### The ionisation energy across films with (11-20) faces and the search for a target value

Among 12 films with (11-20) faces, we look for an ionisation energy of 5.9 eV, allowing a tolerance of 0.1 eV. The ionisation energy is computed with PBEsol in CP2K, one candidate at a time. The calculations start from structures that had been relaxed with r2SCAN. Values of the band gap are already available for all candidates from earlier calculations and are summarized in the following table.

| candidate | crystal structure | film | band gap (eV) |
|---|---|---|---|
| AlAs(11-20) | wurtzite | 18.0 Å | 1.449 |
| HfSiC2(11-20) | R3m | 9.9 Å | 0.801 |
| Ga2In3As3P2(11-20) | R3m | 6.2 Å | 0.439 |
| MgCdTe2(11-20) | R3m | 9.2 Å | 1.901 |
| Li5NCl2(11-20) | R-3m | 3.6 Å | 1.307 |
| ScGaN2(11-20) | P3m1 | 5.0 Å | 1.502 |
| Zn3SeS2(11-20) | P3m1 | 7.7 Å | 2.181 |
| Al2SbAs(11-20) | P3m1 | 8.4 Å | 1.330 |
| MgZnTe2(11-20) | P3m1 | 4.4 Å | 2.896 |
| Ga3In2As4P(11-20) | R3m | 4.1 Å | 1.568 |
| LaAlO3(11-20) | R-3c | 8.0 Å | 3.694 |
| Cd2SeS(11-20) | R-3m | 3.9 Å | 1.031 |

In films with (11-20) faces, as earlier results show, those with a larger band gap mostly also have a higher ionisation energy. The search is directed accordingly.

Starting with HfSiC2(11-20), we obtain an ionisation energy of 3.8 eV. With the result below the target, we continue with MgZnTe2(11-20), whose band gap is larger at 2.896 eV. It gives 5.9 eV. This crystal is therefore the one that was sought, and the search ends after two runs.